Selecting among crystals of space group P-4m2 by band gap

The task is to find a crystal with a band gap of 2.699 eV, within 0.090 eV, among 8 crystals of space group P-4m2. Each candidate is calculated separately with HSEsol in VASP 6.6.1. The calculations start from structures relaxed with another method, LDA. The table below lists the mean atomic masses of the candidates, which are already known.

```
candidate  mean atomic mass (u)
ScNbO4                    33.64
LaNbO4                    49.30
ZnHgSe2                  105.98
HgCdSe2                  117.74
YNbO4                     40.97
Li2Zn2AsP                 41.76
MgHgSe2                   95.71
NbAlO4                    30.65
```

Among crystals of space group P-4m2, a higher mean atomic mass has in earlier results mostly gone together with a smaller band gap. The search draws on this tendency.

The search starts with MgHgSe2. The result is 1.514 eV. This is too low, so a crystal with a lower mean atomic mass comes next. It is LaNbO4, with a mean atomic mass of 49.30 u, and it gives 2.736 eV. This lies within the tolerance. This crystal is the one that was sought.